## Searching crystals of space group Pm for a target Debye temperature

Here the question is which of 12 crystals of space group Pm gives a Debye temperature of 380.0 K. A deviation of 10.0 K is allowed. The Debye temperature is calculated candidate by candidate, using SevenNet-0 in SevenNet 0.13.0. The table below shows the mean nearest-neighbour distance for each candidate. These values come from earlier calculations.

| candidate | mean nearest-neighbour distance (Å) |
|---|---|
| NiPd2PtGe4 | 2.475 |
| Zr2Sn2Te3SeS4 | 2.677 |
| CaMg7O2F12 | 2.031 |
| Zr2HfWSi4 | 2.583 |
| AlGa3SbAs3 | 2.507 |
| Si5Ge8Sn6C | 2.442 |
| Fe3NiB4 | 1.945 |
| Hf2GeN4 | 1.959 |
| Ni2PdIrGe4 | 2.412 |
| LiSc2NbO6 | 1.980 |
| Co2Ni2Si3Ge | 2.314 |
| HfCo2Si4Ge | 2.335 |

The choice is guided by earlier results. In crystals of space group Pm, the mean nearest-neighbour distance and the Debye temperature mostly move in opposite directions. A larger mean nearest-neighbour distance points to a lower Debye temperature.

The first candidate is Si5Ge8Sn6C. Its Debye temperature comes out at 221.4 K. The value is too low. The next crystal, CaMg7O2F12, has a smaller mean nearest-neighbour distance: 2.031 Å. It gives 542.8 K. Draw a straight line through the last two results. It reaches the target near a mean nearest-neighbour distance of 2.239 Å. The closest remaining candidate is Co2Ni2Si3Ge, with 2.314 Å. Its result is 376.4 K. This is the crystal we were looking for.